## The Young's modulus of crystals with the zinc-blende structure and the selection of a candidate

Which of 14 crystals with the zinc-blende structure has a Young's modulus of 90 GPa, within 7 GPa, is settled here by calculating the candidates one after another with PET-OMAD-S in UPET.

Listed in the following table is the volume per atom of each candidate, as obtained in earlier calculations.

```
candidate  volume per atom (Å³)
BeSe                      16.89
SiC                       10.34
BeTe                      22.13
BeS                       14.17
AlAs                      22.90
HfC                       15.63
TaC                       13.76
ZnTe                      28.01
CuBr                      21.80
CdTe                      34.27
HgTe                      34.66
GaBi                      31.64
MgTe                      33.34
MgO                       12.01
```

As earlier results for crystals with the zinc-blende structure show, those with a larger volume per atom tend to have a lower Young's modulus, which serves as a guide in choosing candidates. The first candidate is MgTe, with a Young's modulus of 25 GPa. With the value too low, ZnTe follows, having a smaller volume per atom of 28.01 Å³. It gives 61 GPa. Drawing a straight line through the last two results places the target near a volume per atom of 23.72 Å³. The closest remaining candidate is AlAs, with 22.90 Å³, which yields 93 GPa. Since the result is close enough to the target of 90 GPa, this is the crystal sought, found after three runs.